Target: a lattice parameter c of 17.9945 Å (within 0.0400 Å) for PbAs2S4 (Pnma). The pressure is varied and each setting is calculated with PBE in VASP. The answer is limited to the computed settings, which are 0, 1.5, 3 and 6 GPa.

The first run, at 1.5 GPa, gives 18.2227 Å.
So far the value is too high. It is known that pressure usually shortens the lattice parameters. Accordingly 3 GPa is tried next and yields 18.0057 Å.
The result meets the target of 17.9945 Å within the tolerance. The search is complete.